**Finding the biaxial strain in the (0001) plane at which ZnCdSeS (P3m1) reaches a target volume per atom**

Here is how I found the biaxial strain in the (0001) plane at which ZnCdSeS (P3m1) has a volume per atom of 24.552 Å³, to within 0.050 Å³. All runs were done with PET-OMat-S in UPET 0.3.1. Bear in mind that the calculations can be set up at -1, 0, +1 and +2 % and at no other settings.

I started at 0 % and got 24.855 Å³. Since the value was too high and stretching a crystal usually gives it more volume, the sensible next step was -1 %. It gave 24.525 Å³.

Since this lies within the tolerance, the search was complete after two runs. Exactly 24.552 Å³ would lie at about -0.92 %, going by an interpolation between the runs.